**Finding a crystal with a given elastic constant C11 among crystals that contain gallium**

The task is to find which of 9 crystals that contain gallium has an elastic constant C11 of 250 GPa, within 10 GPa. For this, the elastic constant C11 of one candidate after another is calculated with PET-OMat-S, using UPET. Earlier calculations have provided the mean nearest-neighbour distance of all candidates. They are collected in the following table.

| candidate | structure | mean nearest-neighbour distance (Å) |
|---|---|---|
| GaP | Pa-3 | 2.3425 |
| LiGaTe2 | R3m | 2.6259 |
| ErYGaCd | F-43m | 3.1539 |
| Al5Ga2N7 | R3m | 1.9108 |
| GaInSb2 | P-4m2 | 2.7544 |
| GaNiCu | P3m1 | 2.4933 |
| Ga2FeS4 | P-42m | 2.3158 |
| Al2GaN3 | I-4m2 | 1.9155 |
| VGaC2 | P6_3mc | 1.9267 |

Earlier results for crystals that contain gallium show that those with a larger mean nearest-neighbour distance mostly have a lower elastic constant C11. This is used to guide the choice of the next candidate.

The calculation is first made for GaInSb2, giving 71 GPa.

A smaller mean nearest-neighbour distance should bring the value up, so Ga2FeS4 is chosen, with 2.3158 Å. Its result is 73 GPa.

This result is too low, so a crystal with a smaller mean nearest-neighbour distance is chosen next: Al5Ga2N7, whose mean nearest-neighbour distance is 1.9108 Å. It gives 374 GPa.

This result is too high, so a crystal with a larger mean nearest-neighbour distance is chosen next: VGaC2, whose mean nearest-neighbour distance is 1.9267 Å. It gives 245 GPa.

Since the result is close enough to the target, 250 GPa, this crystal is taken as the answer.